Here we search for the biaxial strain in the (0001) plane that brings the volume per atom of GeSiC2 (R3m) to 11.797 Å³, to within 0.040 Å³. Each trial is a calculation with PET-OMAD-S+D3(BJ) in UPET 0.3.1. Only 0, +1, +2 and +3 % are available as settings for the runs, and any answer must be chosen from among them.

At +1 %, the starting point of the search, the result is 11.504 Å³. Since the result so far is too low and since stretching a crystal usually gives it more volume, the sensible next step is +2 %. Running it gives 11.724 Å³. That step helped, though not enough. Going further, to +3 %, we get 11.929 Å³. The target 11.797 Å³ lies between the results for +2 % and +3 %, which are neighbouring settings, yet neither result falls within the tolerance. The closer of the two is +2 %, with 11.724 Å³. A straight line between the two results would reach the target at about +2.4 %.